Determination of the shear strain between [1-100] and [11-20] that sets the minimum direct gap of BN (wurtzite)

This search looks for the shear strain between [1-100] and [11-20] that gives BN (wurtzite) a minimum direct gap of 7.85 eV, allowing 0.02 eV. All runs are done in Elk with WC. Before these calculations, all structures had been relaxed with r2SCAN. Runs are possible only at the following settings: 0, +1.12, +2.25 and +3.38 %.

A first calculation at 0 % gives 8.23 eV. The first run used the outermost setting and gave a value that is too high. Only settings on one side remain, so the next run uses +2.25 %. It gives 8.04 eV.

Continuing in the same direction, the next run is at +3.38 %. It gives 7.84 eV. This is within the tolerance of the target, and the search stops after three runs. Between the runs, the interpolated setting for exactly 7.85 eV is about +3.32 %.